# Search over strain along [001] under uniaxial stress for a target transverse strain in SiGeO4 (Cmmm)

For SiGeO4 (Cmmm), runs with PBEsol in Quantum ESPRESSO 7.5 search for the strain along [001] under uniaxial stress that brings the transverse strain to -0.34 %, within 0.07 %. Runs are possible only at -2, -1, +1 and +2 %.

At -1 %, the first run gives 0.33 %. Next is +2 %, chosen because a crystal that is stretched in one direction usually shrinks across it and the value so far is too high. It gives -0.63 %.

Drawing a straight line through the last two points puts the target near +1.1 %, so +1 % comes next and gives -0.32 %. This falls within the tolerance, so the search for -0.34 % ends with three runs.